Here the search runs over 16 films that contain sulfur. The aim is an electron affinity of 6.5 eV, within 0.1 eV, and each candidate is calculated separately with PBE in VASP.

We begin from the mean nearest-neighbour distance of the candidates, available from earlier calculations and listed below.

| candidate | crystal structure | film | mean nearest-neighbour distance (Å) |
|---|---|---|---|
| Zn5SeS4(11-20) | R3m | 5.8 Å | 2.314 |
| MgBe2Pb2S5(100) | C2/m | 6.4 Å | 2.300 |
| Zn2CdS3(100) | Cmc2_1 | 11.9 Å | 2.349 |
| Cd5SeS4(11-20) | R3m | 8.5 Å | 2.523 |
| TaInS2O2(100) | Cmmm | 6.8 Å | 2.077 |
| BiSb3Te4S2(010) | Cm | 4.2 Å | 2.655 |
| KSbS2(001) | C2/c | 5.9 Å | 2.623 |
| KInS2(11-20) | R-3m | 3.9 Å | 2.689 |
| Y2SO2(11-20) | P-3m1 | 3.8 Å | 2.230 |
| BiSI(010) | Pnma | 6.2 Å | 2.727 |
| Zn4CdTe2S3(11-20) | R3m | 8.3 Å | 2.391 |
| Pd3Pt3Se2S4(100) | – | 9 Å, Se at the surface | 2.324 |
| Cd3Se2S(110) | Cmc2_1 | 12.7 Å | 2.583 |
| K2S(111) | antifluorite | 4.3 Å | 3.231 |
| CaMgS2(001) | – | 10 Å, Ca at the surface | 2.614 |
| Hf2SN2(11-20) | P6_3/mmc | 5.4 Å | 2.153 |

Earlier results for films that contain sulfur show that those with a larger mean nearest-neighbour distance mostly have a smaller electron affinity. This guides the choice of the next candidate.

1. The first candidate is Hf2SN2(11-20), whose electron affinity comes out as 4.9 eV.
2. Too low. Following the rule of thumb, we choose TaInS2O2(100), whose mean nearest-neighbour distance of 2.077 Å is smaller, and find 6.4 eV.

With this, the crystal that matches the target of 6.5 eV has been found.